The electron affinity of MoSe2 (P6_3/mmc) is to be brought to 4.327 eV, within 0.010 eV, by choosing the number of layers. Each run is a rev-vdW-DF2 calculation in Quantum ESPRESSO 7.5. Only 1, 2, 3 and 4 layers may be used as settings for the runs.

We start at 4 layers and obtain 4.369 eV.

The first run, at the outermost setting, gave a value that is too high. With that, the search can only move in one direction. Next comes 3 layers, with a result of 4.332 eV.

This falls within the tolerance, which ends the search.